The biaxial strain in its plane is sought at which MoS2 (single layer) has an effective electron mass of 0.390 mₑ, with a tolerance of 0.008 mₑ. Calculations with LDA in FLEUR MaX-R8.1 decide the question. The geometries were taken from a prior relaxation with PBE. The set of permitted settings is restricted to -2.4, -1.2, 0, +1.2 and +2.4 %.

The search begins at 0 %, where the value obtained is 0.442 mₑ.

The value exceeds the target, and the direction of the dependence is not yet known. A second run at -1.2 % gives 0.484 mₑ.

From the last two runs a linear estimate gives about +1.5 %, so the next run is at +1.2 %, the nearest setting to it. It returns 0.412 mₑ.

A straight line through the last two runs reaches the target at about +1.9 %. The nearest available setting is +2.4 %, which gives 0.393 mₑ.

The tolerance is met, and no further runs are needed. The search took four runs.

A complete record of the runs, in the order carried out, is given below.

<table>
<tr><th>strain (%)</th><th>electron mass (mₑ)</th></tr>
<tr><td>0</td><td>0.442</td></tr>
<tr><td>-1.2</td><td>0.484</td></tr>
<tr><td>1.2</td><td>0.412</td></tr>
<tr><td>2.4</td><td>0.393</td></tr>
</table>